**Finding the strain along [1-100] under uniaxial stress at which Si3Ge5 (P3m1) reaches a target volume per atom**

We look for the strain along [1-100] under uniaxial stress at which Si3Ge5 (P3m1) has a volume per atom of 22.1 Å³. A difference of 0.1 Å³ is allowed. The runs use Tersoff in LAMMPS. We can only run the calculation at 0, +1.2, +2.4 and +3.6 %. No other settings are available.

We start at +2.4 %. The result is 21.9 Å³.

So far the result is too low. Because stretching a crystal usually gives it more volume, the next setting is +3.6 %. It gives 22.1 Å³.

The value matches 22.1 Å³ within the tolerance, and no further run is needed.